## Target minimum direct gap among crystals that contain sulfur

Which of 10 crystals that contain sulfur has a minimum direct gap of 2.39 eV, within 0.09 eV? Candidates are calculated one at a time with LDA in CP2K. The mean atomic mass is available for all candidates beforehand:

\begin{tabular}{lrr}
\hline
candidate & structure & mean atomic mass (u) \\
\hline
Ca5SeS4 & C2/m & 41 \\
ZnS & R3m & 49 \\
BiSBr & Pnma & 107 \\
Bi2Sb2Te3S3 & Cm & 114 \\
Mo2Se3S & P3m1 & 77 \\
ZnIn2S4 & P6\_3mc & 60 \\
Pb5Te4S & C2/m & 158 \\
MgHgS2 & R3m & 72 \\
InSb3S6 & R3m & 67 \\
As4Te4SeS & P2/m & 92 \\
\hline
\end{tabular}

Among crystals that contain sulfur, earlier results show that a higher mean atomic mass mostly goes with a smaller minimum direct gap. This guides the choice of candidates.

1. Starting with Pb5Te4S, the result is 0.45 eV.
2. The result lies below the target, so the search moves to a lower mean atomic mass. Mo2Se3S, at 77 u, gives 0.93 eV.
3. Since the value is too low, the next candidate is ZnS, whose mean atomic mass is lower (49 u). Result: 2.09 eV.
4. The linear estimate from the last two results is a mean atomic mass of about 42 u. The closest candidate left is Ca5SeS4, at 41 u, which gives 2.56 eV.

The search ended without a match. Based on the results so far and the search rule, the wanted crystal should have a mean atomic mass between 41 u and 49 u, but no untried candidate falls in that range. The closest result was that of Ca5SeS4, at 2.56 eV.